At which biaxial strain in the (010) plane does the density of PbZrO3 (Amm2) come to 7.77 g/cm³, within 0.01 g/cm³? The question was answered with PET-OMat-S calculations carried out in UPET 0.3.1. Runs are available at -1, -0.5, 0, +0.5 and +1 % and at no other settings, which means the setting in question can only be one of these.

The search begins at +0.5 %, where the result is 7.62 g/cm³. It is known that stretching a crystal usually lowers its density. With the current value too low, this pointed the search toward 0 %, and the run there gave 7.68 g/cm³.

The result moved toward the target without reaching it, so the search goes on to -1 %, where the value is 7.77 g/cm³. That is close enough to 7.77 g/cm³ to fall within the tolerance, and no further runs were needed.